Finding a wanted ionisation energy among films that contain aluminium

One candidate at a time, PBE runs in GPAW 26.7.0 look for a crystal among 10 films that contain aluminium with an ionisation energy of 5.40 eV, within 0.08 eV.

Each candidate's band gap, taken from earlier calculations:

```
candidate,crystal structure,film,band gap (eV)
Al2GaSb3(11-20),P3m1,8.8 Å,0.8
Al4SiO8(001),C2/m,7.4 Å,2.4
GaAlP2(11-20),R3m,7.8 Å,1.4
AlP(110),zinc blende,11.7 Å,1.3
Al3Ga3Bi2SbAs3(010),Cm,12.8 Å,0.6
CaAl2GaAs(11-20),P3m1,4.2 Å,0.6
TaAlO4(001),C2/m,6.2 Å,4.3
Al2AsP(11-20),P3m1,15.7 Å,1.6
AlGaSbP(11-20),R3m,8.3 Å,1.0
AlInBAs3(11-20),P3m1,5.9 Å,0.3
```

Since a larger band gap has mostly meant a higher ionisation energy for films that contain aluminium in earlier results, the next candidate is picked by its band gap. First candidate: AlGaSbP(11-20), with an ionisation energy of 4.89 eV. The result is too low. Next comes Al2AsP(11-20), whose band gap is larger (1.6 eV). It gives 5.39 eV. That matches the target of 5.40 eV, so this is the crystal sought, found after two runs.